## Finding the strain along [0001] under uniaxial stress that gives Mn3CrGe4 (R3) its target density

For Mn3CrGe4 (R3), we are looking for the strain along [0001] under uniaxial stress that gives a density of 7.85 g/cm³ within 0.01 g/cm³. Each run is a PBE calculation in Quantum ESPRESSO. Runs are only possible at -3.6, -2.4, -1.2 and 0 %.

Starting from 0 %, we get 7.79 g/cm³. So far the result is too low. Since stretching a crystal usually lowers its density, we moved to -1.2 % next, and that gave 7.82 g/cm³.

A linear estimate from the last two runs points to about -2.4 %. The nearest available setting is -2.4 %, and it gives 7.85 g/cm³. We are now within the tolerance of the target, so no further runs are needed. In total the search took three runs.